**Locating the biaxial strain in the (0001) plane at which Pb2TeSe (R-3m) attains a target mean nearest-neighbour distance**

The aim is to find the biaxial strain in the (0001) plane at which the mean nearest-neighbour distance of Pb2TeSe (R-3m) reaches 3.150 Å, within 0.001 Å. This is determined by a series of PBE calculations in CP2K 2026.2. Within this study, a crystal can be evaluated at -1, -0.5, 0, +0.5 and +1 % only.

At 0 %, the initial calculation yields 3.161 Å.

So far the value is too high. It is known that stretching a crystal usually moves its atoms apart. The search therefore moves to -1 %, and the result is 3.150 Å. The result at -1 %, 3.150 Å, is sufficiently close to 3.150 Å. In total, two runs were needed.